### Films that contain tantalum screened for a given electron affinity

The task was to find which of 8 films that contain tantalum had an electron affinity of 4.3 eV, within 0.1 eV. The electron affinity was calculated with LDA in Quantum ESPRESSO for one candidate at a time.

Before the search began, we collected the band gap of each candidate from earlier calculations, as shown in the table.

| candidate | crystal structure | film | band gap (eV) |
|---|---|---|---|
| LaTaO4(001) | P2_1/c | 3.8 Å | 4.28 |
| Li2TaNbN4(010) | C2/m | 7.6 Å | 0.51 |
| Ta2O5(010) | Cmmm | 6.5 Å | 1.90 |
| TaNO(001) | P2_1/c | 7.6 Å | 1.77 |
| TaAlO4(100) | I-4m2 | 5.7 Å | 1.85 |
| TaNbO5(100) | Pmn2_1 | 3.8 Å | 2.74 |
| TaSeN(010) | P2_1/c | 5.7 Å | 0.43 |
| LiTaO3(11-20) | R3c | 5.1 Å | 3.88 |

Previous results for films that contain tantalum pointed to a smaller electron affinity in those with a larger band gap, and this served as the guide for the search.

First, TaNO(001) was calculated, giving an electron affinity of 5.4 eV.

Since the value was too high, the next candidate had a larger band gap. This was TaNbO5(100), with a band gap of 2.74 eV, and it gave 4.3 eV.

That result matched 4.3 eV within the tolerance, so the search stopped after two runs.